**Tuning the electron mean free path at 300 K of TiB2 (P6/mmm) by pressure**

Target: an electron mean free path at 300 K of 42.83 nm ± 0.10 nm for TiB2 (P6/mmm). Parameter varied: pressure. Method: PBEsol, the unnamed code. The protocol allows calculations at 0, 1.5, 3 and 4.5 GPa and at no intermediate or further settings.

Starting at 0 GPa, the calculation yields 41.09 nm.
Since the result at the extreme setting was already too low, the search continues on the one remaining side with 3 GPa, which gives 42.77 nm.
At 3 GPa, with 42.77 nm, the target is met. The search took two runs.